It is to be determined at which biaxial strain in the (001) plane the density of AlGaIn3As3P2 (Cm) reaches 4.59 g/cm³, within 0.01 g/cm³. This is answered by calculations with PET-OMat-S in UPET. No setting other than 0, +1, +2 and +3 % can be used in a run.

The first run is made at +1 % and gives 4.64 g/cm³. The next setting is +3 %, since the value so far is too high and stretching a crystal usually lowers its density. The run with +3 % returns 4.55 g/cm³.

A linear estimate places the target at about +2.1 %. Since +2 % is the nearest setting available, the next run is made there, with a result of 4.59 g/cm³. The target is thereby met within the tolerance, so no further runs are made.